We are looking for a crystal with a band gap of 1.8 eV, within 0.1 eV, among 10 crystals that contain gallium. The band gap of each candidate is calculated with LDA in SIESTA 5.4.2, one by one. The atomic positions and cell shapes come from an earlier relaxation with r2SCAN.

The table below gives the mean atomic mass, which is known for all candidates:

```
candidate   structure  mean atomic mass (u)
Ga2InSb3        I-4m2                103.26
TaNbGa6        P4/mmm                 86.52
Ga5P4N           Imm2                 48.65
AlGaIn2O6          Cm                 42.23
AlGaBiP          P3m1                 84.16
GaFe6Si          R-3m                 54.11
GaAl3N4          Pmm2                 25.84
Ga5InN6          P3m1                 45.62
GaIn6As7          R3m                 91.65
Al5GaAs3P3       P3m1                 43.53
```

Previous results give us a rule of thumb for crystals that contain gallium. When their mean atomic mass is higher, their band gap is mostly smaller, and this guides the choice. Our first calculation, for GaAl3N4, gives 2.6 eV. That is too high, so the next pick has a higher mean atomic mass: Ga5P4N, at 48.65 u. It gives 0.2 eV. On a straight line through the last two results, the target falls at a mean atomic mass of about 33.44 u. So we try AlGaIn2O6, the closest one left at 42.23 u, and get 1.8 eV. So this is the crystal we set out to find, and it took three runs to get there.